# A crystal with a set lattice parameter a, sought among crystals of space group R3m that contain carbon

Which of 11 crystals of space group R3m that contain carbon has a lattice parameter a of 3.1597 Å, to within 0.0200 Å? To answer this, the lattice parameter a is calculated for one candidate at a time, with vdW-DF-cx in SIESTA.

The mean atomic mass is already known for every candidate and is listed in the table below.

```
candidate  mean atomic mass (u)
TaSiC2                     58.3
ZrSiC2                     35.8
SiSn3C                     79.2
HfSi3SnC3                  52.2
SnB4C2                     26.6
Al4SnC2                    35.8
TaSi3SnC3                  52.5
Si3SnPbC3                  55.8
HfSiC2                     57.6
Si3GeSnC3                  39.0
In4SnC2                    86.0
```

Since earlier results for crystals of space group R3m that contain carbon show the lattice parameter a mostly to be larger when the mean atomic mass is higher, the candidates are chosen with this in mind.

The search begins with HfSi3SnC3, for which the calculation gives 3.1300 Å. As the result lies below the target, the next choice is Si3SnPbC3, with a higher mean atomic mass of 55.8 u. It gives 3.1482 Å. That matches the target, 3.1597 Å, and the search ends here.